Biaxial strain in the (111) plane and the mean nearest-neighbour distance of BaSrTi2O6 (Fm-3m)

We seek the biaxial strain in the (111) plane at which BaSrTi2O6 (Fm-3m) has a mean nearest-neighbour distance of 2.1592 Å, within 0.0020 Å. The answer comes from PET-MAD-S 1.6 calculations in UPET. Only the settings 0, +1, +2 and +3 % are available for runs.

The first run, at 0 %, gives 2.1401 Å. The value so far is too low. It is known that stretching a crystal usually moves its atoms apart. The next run therefore used +1 % and gave 2.1477 Å. The last step went the right way but not far enough. So the next run is at +3 %, further on. It gives 2.1639 Å. The last two runs define a straight line. It meets the target near +2.4 %. The nearest setting we can use is +2 %, which gives 2.1557 Å. Two neighbouring settings, +2 % and +3 %, bracket the target of 2.1592 Å. Their results both fall outside the tolerance. No other settings lie between them. The best is +2 %, with 2.1557 Å. Interpolating in a straight line gives about +2.4 %.